At what share of Zr replaced by Nb does Zr3Mn8Al (P3m1) reach a lattice parameter a of 4.7912 Å, within 0.0050 Å? Calculations with PBE in VASP 6.6.1 can answer that, as follows. Of all the settings one might want, only 0, 33.3, 66.7 and 100 % can actually be computed.

The first calculation is at 0 % and yields 4.8589 Å.

At an end of the range, the first value was too high. There is nothing further out to try, so the search steps inward to 33.3 %, where the value is 4.8186 Å.

Fitting a straight line to the last two runs gives roughly 56 %. Taking the nearest available setting, 66.7 %, the result is 4.7892 Å.

That counts as a match for the target, and the search is finished after three runs.